The aim is to find the biaxial strain in the (100) plane at which MgZnSe2 (Cm) has an in-plane stress of -1.437 GPa (within 0.100 GPa), using PET-MAD-S 1.6 calculations carried out with UPET. Only the settings -1.6, -0.8, +0.8 and +1.6 % were accessible in the calculations.

The first run, at -0.8 %, gives -0.706 GPa. It is known that more stretching needs more tensile stress. With the current value too high, -1.6 % is chosen next and yields -1.429 GPa. The result meets the target of -1.437 GPa within the tolerance, which ends the search.